**Picking one of the crystals of space group Pnma by its minimum direct gap**

The target was a minimum direct gap of 3.38 eV, within 0.20 eV, and the candidates were 10 crystals of space group Pnma. I calculated them one at a time with G0W0@r2SCAN in VASP. I used structures that had been relaxed beforehand with r2SCAN.

For every candidate the mean atomic mass was already available, as listed below.

```
candidate,mean atomic mass (u)
TlPbBr3,130
BaSi2,64
BaGaBO4,40
SrGaBO4,33
GaSnBO4,38
HfO2,70
TlPbCl3,104
TlPbI3,158
GaPbBO4,50
CuSbS2,62
```

Earlier results for crystals of space group Pnma showed that those with a higher mean atomic mass mostly had a smaller minimum direct gap, so I used that to guide the choice. First I calculated SrGaBO4. Its minimum direct gap was 5.92 eV. The result was above the target, so the next candidate needed a higher mean atomic mass. I chose HfO2 (70 u), which gave 4.89 eV. A linear estimate from the previous two results put the target at a mean atomic mass near 124 u. Next was TlPbBr3, whose mean atomic mass of 130 u was the closest left, and it came out at 3.90 eV. Since the value was too high, I went for TlPbI3, with a higher mean atomic mass of 158 u. It came out at 3.44 eV. With this crystal inside the tolerance, the search was complete after four runs.